## Finding the share of P replaced by Sb at which Zn2PN3 (Cmc2_1) reaches a target maximum gap near the Fermi level

Here the share of P replaced by Sb is varied until the maximum gap near the Fermi level of Zn2PN3 (Cmc2_1) comes to 3.250 eV, allowing 0.050 eV either way. Each run is an HSE06 calculation in the unnamed plane-wave code. Of all the settings one might want, only 0, 8.33, 12.5 and 25 % can actually be computed.

The first calculation is at 8.33 % and yields 3.716 eV. Since the result is too high and a single run cannot tell the direction, I checked 12.5 % as well. The result there is 3.594 eV. A linear estimate based on the last two runs suggests 24.3 %. The closest setting is 25 %, and the calculation there gives 3.232 eV. That is within tolerance of the target, so the search stops here.